# Zinc-doped crystals that contain oxygen with a specified change in volume per atom

Which of the 11 zinc-doped crystals that contain oxygen has a change in volume per atom of 2.5 %, to within 0.1 %? Calculations with PET-OMat-S+D3(BJ) in UPET 0.3.1 answer this, taking one candidate at a time. For each candidate, the distance to the site's neighbours is available from earlier calculations. The values are these:

| candidate | crystal structure | defect | mean distance to neighbours (Å) |
|---|---|---|---|
| TaInO4 | P2/c | Zn-doped, cell of 24 atoms | 2.1540 |
| Al3InO6 | R3 | Zn-doped, cell of 40 atoms | 2.1771 |
| ScInSi2O7 | C2 | Zn-doped, cell of 44 atoms | 2.1739 |
| LiAlO2 | P4_12_12 | Zn-doped, cell of 32 atoms | 2.0288 |
| Mg2Sn3O8 | P6_3mc | Zn-doped, cell of 26 atoms | 2.0420 |
| LiVPO5 | Pnma | Zn-doped, cell of 32 atoms | 2.1124 |
| AlGaO3 | C2/m | Zn-doped, cell of 30 atoms | 2.0949 |
| Li7TaO6 | R3 | Zn-doped, cell of 28 atoms | 2.0077 |
| GaAgO2 | Pna2_1 | Zn-doped, cell of 32 atoms | 1.9649 |
| Sc2AlGaO6 | R3 | Zn-doped, cell of 40 atoms | 2.1426 |
| LaGaO3 | R-3c | Zn-doped, cell of 30 atoms | 2.0601 |

For zinc-doped crystals that contain oxygen, earlier results indicate that the change in volume per atom is mostly smaller where the distance to the site's neighbours is larger. The search uses this as a guide.

The first candidate is Zn-doped Li7TaO6, with a change in volume per atom of 2.8 %.

The result exceeds the target. The next candidate has a larger distance to the site's neighbours: Zn-doped LiAlO2 (2.0288 Å), giving 2.5 %.

This crystal is the one sought, and the search ends after two runs.